Finding the biaxial strain in the (0001) plane that gives ZrIN (R-3m) the minimum direct gap we want

Our goal here is a minimum direct gap of 1.63 eV for ZrIN (R-3m), within 0.01 eV. We vary the biaxial strain in the (0001) plane and calculate each setting with LDA in FLEUR MaX-R8.1. The structures we start from come out of an earlier relaxation with PBE+D3(BJ), not with the method used here. The runs are limited to -1.5, -1, -0.5 and 0 %, and nothing in between.

We start at -0.5 % and get 1.66 eV. That lands above the target. To see which way to go, we run a second time at -1 % and get 1.63 eV. We are within the tolerance now, so we can stop. In total it takes two runs.